## Finding the shear strain between [001] and [110] that gives Nb3Sn (Cu3Au type) a desired mean nearest-neighbour distance

This section seeks the shear strain between [001] and [110] at which Nb3Sn (Cu3Au type) attains a mean nearest-neighbour distance of 2.91 Å, to within 0.01 Å, using PBEsol as implemented in VASP. Calculations are available only at 0, +1.2, +2.4 and +3.6 %, so the answer can be given only in terms of these settings.

A first calculation at 0 % gives a value of 2.95 Å. With the first run at one end of the range producing a value that was too high, only settings lying on one side were left to examine. Of these, +2.4 % came next, and the result was 2.93 Å. The change went the right way without going far enough, so a run further along, at +3.6 %, follows. It gives 2.91 Å. With this value inside the tolerance, the search is complete, having taken three runs in total.

For reference, the table that follows lists every run discussed so far, arranged in the sequence in which it was performed.

| strain (%) | mean nearest-neighbour distance (Å) |
|---|---|
| 0 | 2.95 |
| 2.4 | 2.93 |
| 3.6 | 2.91 |